## A search among crystals of space group P3m1 for a chosen mean nearest-neighbour distance

The question was which of 11 crystals of space group P3m1 had a mean nearest-neighbour distance of 2.74 Å, within 0.03 Å. The mean nearest-neighbour distance was calculated with PET-OMat-S in UPET, one candidate at a time. The table below lists the mean atomic mass of the candidates, which was known before the search began.

| candidate | mean atomic mass (u) |
|---|---|
| Hg3TeSeS | 140.07 |
| MnZnSO | 42.09 |
| Fe3CoPd2 | 73.22 |
| Mg2Cd2HgS5 | 63.43 |
| Si2Ge5Sn | 67.25 |
| AlGa4B3As4N4 | 43.38 |
| AlGaAuP3 | 64.43 |
| Si3Sn2Pb3 | 117.91 |
| MgCd2AsP | 71.00 |
| TaSi4C5 | 35.33 |
| NaLiSeS | 35.24 |

Previous results had indicated that, among crystals of space group P3m1, a higher mean atomic mass usually meant a larger mean nearest-neighbour distance, and candidates were chosen with this in view.

1. A first calculation, for NaLiSeS, gave a mean nearest-neighbour distance of 2.57 Å.
2. The result fell short of the target, and a candidate with a higher mean atomic mass was chosen, Mg2Cd2HgS5 at 63.43 u. This gave 2.52 Å.
3. The calculation for Mg2Cd2HgS5 went against the rule of thumb and led away from the target. Evidently more than the mean atomic mass mattered. The search went on. Since the result was too low, the search moved to MgCd2AsP, a crystal with a higher mean atomic mass of 71.00 u. Its value was 2.73 Å.

It was thus the crystal that had been looked for, with a result matching the target of 2.74 Å.